This section determines the strain along [0001] under uniaxial stress at which the uniaxial stress of AlFeBi2O6 (R3) reaches 4.7 GPa, within 0.5 GPa. The question is answered by calculations with MACE-MPA-0 in MACE. Only the settings -3, -1.5, +1.5 and +3 % are accessible to calculation.

A first calculation is carried out at −3 % and returns −4.6 GPa.

It is known that more stretching needs more tensile stress. As the value at this stage is too low, the search proceeds to +1.5 %, which gives 2.3 GPa.

A straight line fitted to the last two values meets the target at approximately +3.1 %. The run at +3 %, the setting closest to this estimate, returns 4.4 GPa.

This value lies within the tolerance, and the search concludes.